This search goes through 13 crystals of three elements to find a mean nearest-neighbour distance of 3.187 Å, within 0.060 Å. We calculate the mean nearest-neighbour distance with HSE06 in VASP for one crystal at a time. The table below lists the mean atomic mass of each candidate, which is already known:

```
candidate,mean atomic mass (u)
BaSrPb4 (P2/m),175.62
KTaO2 (P6_3/mmc),63.01
InAlN2 (Pna2_1),42.45
SnSiO4 (P4_122),35.13
GaAl3N4 (P3m1),25.84
MgHg2Te3 (P3m1),134.71
Zn5CdO6 (R32),44.61
Mg2GeO4 (I-42d),26.46
Al4CuIr (Pmmn),60.62
SnPb5Te6 (C2/m),160.03
NaTaO3 (cubic perovskite),50.39
ZnSnO3 (Amm2),46.42
SrSnSe3 (cubic perovskite),88.65
```

The choice follows a trend from earlier results for crystals of three elements: those with a higher mean atomic mass mostly have a larger mean nearest-neighbour distance. A first calculation for InAlN2 yields 1.951 Å. This is too low, so the next candidate has a higher mean atomic mass: SnPb5Te6, with 160.03 u. It gives 3.219 Å. That matches the target of 3.187 Å, and the search stops after two runs.